# Search over biaxial strain in the (0001) plane for a target volume per atom of Si5Ge (P3m1)

The target was a volume per atom of 20.799 Å³, within 0.040 Å³, for Si5Ge (P3m1), to be reached by choosing the biaxial strain in the (0001) plane. The calculations were done with PBEsol in GPAW 26.7.0. The settings open to the runs were limited to 0, +0.75, +1.5 and +2.25 %.

The search began at +2.25 %, which gave 21.283 Å³.

At this point the result was too high. It is known that stretching a crystal usually gives it more volume, so the search moved to +1.5 %. This gave 21.036 Å³.

A linear estimate from the last two runs put the target at about +0.78 %, so the next run was at +0.75 %, the closest setting available. It gave 20.793 Å³.

The result matched the target of 20.799 Å³ within the tolerance, and no further runs were made.